Searching films that contain germanium for a given work function

Among 9 films that contain germanium, we look for one with a work function of 4.82 eV ± 0.03 eV. Candidates are calculated one by one with PBEsol in VASP 6.6.1. Earlier calculations give the mean nearest-neighbour distance of each candidate:

| candidate | crystal structure | film | mean nearest-neighbour distance (Å) |
|---|---|---|---|
| Nb3V2W3Si6Ge4(100) | – | 12 Å, V at the surface | 2.62 |
| PtGe(010) | Pnma | 7.4 Å | 2.46 |
| Pt4Si2GeSn(010) | – | 12 Å, Sn at the surface | 2.43 |
| NiGe(001) | Pnma | 8.6 Å | 2.33 |
| ZrGeSb(100) | P4/nmm | 9.5 Å | 2.79 |
| Pd2SiGe(100) | Pmn2_1 | 6.9 Å | 2.41 |
| MgGeTeO2(100) | – | 11 Å, Te at the surface | 2.07 |
| MoSiGe(110) | I4mm | 6.9 Å | 2.56 |
| PdPtGe2(100) | Pmn2_1 | 5.5 Å | 2.46 |

Guide: among films that contain germanium, earlier results link a larger mean nearest-neighbour distance with a smaller work function in most cases.

For NiGe(001), the first candidate, the work function is 4.55 eV. Too low, so next a crystal with a smaller mean nearest-neighbour distance: MgGeTeO2(100), at 2.07 Å. It gives 4.79 eV. This crystal meets the target 4.82 eV, and the search ends.